This search targets a lattice parameter a of 3.311 Å, within 0.002 Å, for Zr4Al3C6 (P6_3/mmc), varying the pressure. All runs use SevenNet-l3i5 in SevenNet. Calculations are available only at the following settings: 0, 2.5, 5 and 10 GPa.

Starting at 2.5 GPa, the calculation returns 3.347 Å.

It is known that pressure usually shortens the lattice parameters. As the value was too high, the search moved to 10 GPa, and the result was 3.311 Å.

This lies within the tolerance of the target value, and the search ends here.